This entry records a search over biaxial strain in the (001) plane for Nb2PdPtSi2 (Pmn2_1). The target is a mean nearest-neighbour distance of 2.510 Å, within 0.001 Å, and each run is a PET-OMat-S calculation in UPET 0.3.1. The available runs cover 0, +1, +2 and +3 % and nothing in between.

I start at 0 % and get 2.520 Å. My first run used a setting at one end of the available range, and the value came out too high. That left only the settings on one side. I ran +2 % next, and it gave 2.510 Å. That is close enough, so no further runs were needed.